At which biaxial strain in the (001) plane does Ga2Pt (antifluorite) reach a mean nearest-neighbour distance of 2.5921 Å, within 0.0005 Å? We answer that by running vdW-DF-cx calculations in SIESTA. The runs are limited to -0.8, 0, +0.8 and +1.6 %, with nothing in between.

Our first run is at 0 %, and it comes out at 2.5896 Å. So far the result is too low. The physics helps here: stretching a crystal usually moves its atoms apart. Following that, we pick +1.6 %, which comes out at 2.5971 Å. If you draw a straight line through the last two points, it reaches the target near +0.53 %. So we go to +0.8 %, the closest available, and get 2.5919 Å. That's within the tolerance of the target, so we can stop here.

Here is the whole sequence of runs, first to last.

```
strain (%)  mean nearest-neighbour distance (Å)
0                                        2.5896
1.6                                      2.5971
0.8                                      2.5919
```